We search for the share of Al replaced by Ga at which the mean nearest-neighbour distance of SrAlGe (P-6m2) equals 2.7831 Å within 0.0010 Å, using PBEsol in the unnamed plane-wave code. Runs can only be done at 0, 25, 50, 75 and 100 %. Nothing in between is available.

A first run at 50 % gives a value of 2.7660 Å. The value is below the target. To find the direction, a second run is made at 0 %, giving 2.7827 Å. That is close enough to the target of 2.7831 Å, so the search stops here after two runs.